Crystals that contain lanthanum: finding a crystal by its band gap

Here the target is a band gap of 3.34 eV, within 0.20 eV. There are 12 crystals that contain lanthanum to choose from. We work through them one at a time with HSE06@PBE in GPAW 26.7.0. The geometries come from an earlier relaxation with PBEsol.

The known values of mean atomic mass for the candidates are as follows.

```
candidate,mean atomic mass (u)
La2SO6 (C2/c),45
LaAlPbO4 (I4mm),62
La2AsN (P3m1),92
KLaTe2 (R-3m),108
LaInTeS (R3m),103
NaLaTa2O7 (P4/mmm),58
Ba2LaTaO6 (Pmm2),69
CsLaS2 (R-3m),84
La3YAl4O12 (Im-3m),40
K2LaYTe4 (C2/m),102
LaYTaNbO8 (P2),52
LaZnAgAs2 (P3m1),92
```

Among crystals that contain lanthanum, a higher mean atomic mass mostly goes with a smaller band gap. We use this to choose the next candidate.

La2AsN comes first. Its band gap is 1.64 eV.

This is below the target. Next comes Ba2LaTaO6, whose mean atomic mass is lower: 69 u. It gives 4.52 eV.

A straight line through the last two results puts the target at a mean atomic mass of about 78 u. Of the candidates left, CsLaS2 comes nearest, at 84 u, and it gave 3.31 eV.

That matches 3.34 eV. The search ends after three runs.